This section locates the biaxial strain in the (001) plane at which the calculated maximum zone-centre phonon frequency without LO shift of Al2SbAs (P-4m2) equals 349 cm⁻¹, within 1 cm⁻¹. All runs use PBE in GPAW. Only the settings -2, -1, 0, +1 and +2 % are admissible for the calculations.

We start at -1 % and obtain 355 cm⁻¹. With the result above the target and only one point available, a run at +1 % tests the direction. It returns 343 cm⁻¹. From a straight line through the last two runs, the target lies near 0.0 %. Running at the nearest setting, 0 %, yields 349 cm⁻¹. This lies within the tolerance, and the search ends after three runs.